The aim is to find the biaxial strain in the (0001) plane at which the in-plane stress of Cd2TeSe (R3m) reaches 0.684 GPa, within 0.100 GPa. Calculations with revPBE+D3(BJ) in CP2K 2026.2 are used. Runs can be made at -2, -1, +1 and +2 % and at no other settings.

Starting at -1 %, the result is -0.716 GPa.

The value so far is too low. Since more stretching needs more tensile stress, the next setting is +2 %, which gives 1.399 GPa.

The last two runs, joined by a straight line, point to about +1.0 %. The nearest setting, +1 %, gives 0.713 GPa.

The result meets the target of 0.684 GPa within tolerance, so the search stops here, after three runs.

All runs described above, in the order performed:

| strain (%) | in-plane stress (GPa) |
|---|---|
| -1 | -0.716 |
| 2 | 1.399 |
| 1 | 0.713 |